**Screening crystals of space group Pm for a target minimum direct gap**

The search covers 13 crystals of space group Pm and looks for a minimum direct gap of 0.59 eV within 0.03 eV. Each candidate is calculated in turn with PBE+D3(BJ) in VASP 6.6.1. Each candidate's formation energy, as obtained in earlier calculations, is given here.

| candidate | formation energy (eV/atom) |
|---|---|
| Ga4Te2SeS | −0.45 |
| HfTiS6 | −1.24 |
| Al8Se5S3 | −0.75 |
| Ga8Se5S3 | −0.61 |
| GaInS2 | −0.64 |
| Ta2Re2Se3S5 | −0.87 |
| Mo4Se7S | −0.72 |
| Cd3HgTe4 | −0.27 |
| ZnSnF6 | −2.27 |
| ZrHfS6 | −1.38 |
| LuVAs2Cl2 | −0.87 |
| LaVAs2Cl2 | −0.86 |
| In8Se5S3 | −0.51 |

Among crystals of space group Pm, earlier results show that a higher formation energy mostly goes with a smaller minimum direct gap. This guides the choice of candidates.

1. Starting with Cd3HgTe4, the result is 0.29 eV.
2. This is too low, so the next candidate has a lower formation energy: GaInS2, with −0.64 eV/atom. It gives 1.05 eV.
3. Linear estimate: formation energy of about −0.42 eV/atom. Nearest remaining candidate: Ga4Te2SeS (−0.45 eV/atom), giving 0.59 eV.

This crystal is the one sought, and the search ends.